NbWSe4 (single layer): share of Se replaced by Te required for a target lattice parameter b

The share of Se replaced by Te is sought at which NbWSe4 (single layer) has a lattice parameter b of 5.8567 Å, within 0.0200 Å, using calculations with PBEsol in VASP 6.6.1. Calculations are available only at 0, 37.5, 50, 75 and 100 %.

The search starts at 75 %, which gives 5.9774 Å. Since the value is too high and one run leaves the direction open, the next run is at 50 %, giving 5.9426 Å. Continuing in the same direction, the run at 0 % gives 5.8055 Å.

The target lies between the results at 0 % and 50 %, so the next run is at 37.5 %, between them. It gives 5.8511 Å. This lies within the tolerance, and the search ends after four runs. By interpolation between the runs, the setting for exactly 5.8567 Å is about 38.3 %.